We run LAMMPS with Tersoff on SiC (P3m1) and change the strain along [1-100] under uniaxial stress until the volume per atom lands on 10.681 Å³, within 0.010 Å³. Here the calculations cover -2, -1, 0, +1 and +2 % and no other settings.

At +1 %, our first calculation gives 10.616 Å³. Right now we are too low. Here the physics helps: stretching a crystal usually gives it more volume. That points us to +2 %, which gives 10.687 Å³. This one lands close enough to 10.681 Å³, inside the tolerance, and the search ends. If we interpolate between the runs, we hit exactly 10.681 Å³ at about +1.92 %.